The volume per atom of CdTe (zinc blende) is to be brought to 34.943 Å³, within 0.300 Å³. The required share of Te replaced by Se is found by runs with SevenNet-l3i5, done in SevenNet 0.13.0. Runs are possible only at 0, 25, 50, 75 and 100 %.

At 75 %, a first value of 31.398 Å³ is obtained. This result is too low. To find the direction, a second run is needed. At 50 %, it gives 33.053 Å³.

A straight line through the last two results points to about 21 %. The closest available setting, 25 %, gives 34.787 Å³. With this, the tolerance is met after three runs. No further runs are made.